This section describes a search among 11 films that contain germanium for a surface energy of 1.283 J/m² (tolerance 0.040 J/m²). Candidates were calculated sequentially with LDA in SIESTA. For reference, the values of mean nearest-neighbour distance obtained in earlier calculations are summarised below for all candidates.

| candidate | crystal structure | film | mean nearest-neighbour distance (Å) |
|---|---|---|---|
| GeSnSb2(11-20) | R3m | 4.8 Å | 2.81 |
| GeSnSe2(110) | Cmc2_1 | 12.5 Å | 2.64 |
| MgGeAs2(110) | I-42d | 10.6 Å | 2.45 |
| BeGeAs2(11-20) | R3m | 7.6 Å | 2.26 |
| Cu2GeSe3(010) | Imm2 | 11.9 Å | 2.34 |
| GeO2(100) | rutile | 4.5 Å | 1.83 |
| CaSiGe(11-20) | R3m | 11.7 Å | 2.59 |
| Co2SiGe(001) | P2_1 | 9.0 Å | 2.26 |
| CrGeTe2(001) | Pnnm | 6.1 Å | 2.78 |
| GeSb2Te4(10-11) | R-3m | 7.3 Å | 2.84 |
| TiNiGe2(100) | Pmn2_1 | 7.7 Å | 2.44 |

Among films that contain germanium, a larger mean nearest-neighbour distance has in earlier results mostly gone with a lower surface energy. The selection of candidates was guided accordingly.

The calculation for GeSb2Te4(10-11), the first candidate, gives 0.489 J/m². The result is under the target, so we moved to MgGeAs2(110), a crystal with a smaller mean nearest-neighbour distance (2.45 Å). Its value is 0.764 J/m². As the result falls short of the target, we turned to BeGeAs2(11-20), whose mean nearest-neighbour distance is smaller (2.26 Å). The calculated value is 1.016 J/m². Since the result is too low, a candidate with a smaller mean nearest-neighbour distance was selected, namely GeO2(100) (1.83 Å), which gives 1.310 J/m². Its value matches the target of 1.283 J/m² within the tolerance, so this is the crystal being looked for.